Which of 13 crystals that contain silicon has a density of 3.0 g/cm³, within 0.2 g/cm³? We calculate the density for one candidate at a time with PBE in the unnamed plane-wave code.

The mean atomic mass of each candidate is already known and is listed below.

| candidate | mean atomic mass (u) |
|---|---|
| CoSi2 (Fm-3m) | 38.4 |
| TiSi2 (Pmmm) | 34.7 |
| Ti2SiSe2 (I4/mmm) | 56.4 |
| ZnSi3N (Pmmm) | 32.7 |
| Mo2Si (I4_1/amd) | 73.3 |
| Si5N3 (P-3m1) | 22.8 |
| Ca2Si3N3 (R32) | 25.8 |
| Hf4Si (I4/mmm) | 148.4 |
| SiGe6 (R-3) | 66.3 |
| SiGe4 (P-6m2) | 63.7 |
| MnSiO (Immm) | 33.0 |
| HfSi3 (Fm-3m) | 65.7 |
| AuSi3 (Cu3Au type) | 70.3 |

Previous results for crystals that contain silicon point to a simple trend, in which those with a higher mean atomic mass mostly also have a higher density. The choice of candidates follows this trend.

CoSi2 goes first, with a density of 5.0 g/cm³. That is too high, so next comes a crystal with a lower mean atomic mass: Si5N3, whose mean atomic mass is 22.8 u. It gives 2.7 g/cm³. The straight line through the last two results meets the target at a mean atomic mass of about 24.8 u, so Ca2Si3N3, with 25.8 u, comes next. It gives 2.9 g/cm³. With this result inside the tolerance, the search has found its crystal after three runs.